Candidates: 10 crystals that contain oxygen. Target electronic permittivity: 5.5, within 0.1. Method: r2SCAN in the unnamed plane-wave code, one candidate at a time. The structures were relaxed beforehand with PBEsol. Earlier calculations supply the band gap for each candidate. The table below gives them.

```
candidate  structure  band gap (eV)
Zr3TiO8        I-42m          3.847
Hf3TiO8        I-42m          3.828
Ba2TiPbO6      Fm-3m          2.029
MgZnO2         P-4m2          2.510
Al2O3            R-3          6.776
PbTiO3        I4/mcm          1.825
HfO2          rutile          4.607
LiAlO2          R-3m          7.375
AlCuO2          R-3m          2.257
La2O3          P-3m1          4.233
```

Earlier results cover crystals that contain oxygen. In these, the electronic permittivity is mostly lower where the band gap is larger. The search uses this as a guide.

Candidate one is Al2O3. Result: 3.0.

The result falls short of the target. So the search moves to a smaller band gap, picking Hf3TiO8 (3.828 eV). The result is 5.0.

The linear estimate calls for a band gap near 3.091 eV. The closest remaining candidate is MgZnO2, with 2.510 eV. The result is 3.4.

Against expectation, MgZnO2 moved the result away from the target. The band gap does not explain everything. Since the value is too low, we try Ba2TiPbO6, which has a smaller band gap (2.029 eV). It gives 5.5.

The result matches 5.5. This crystal is the answer.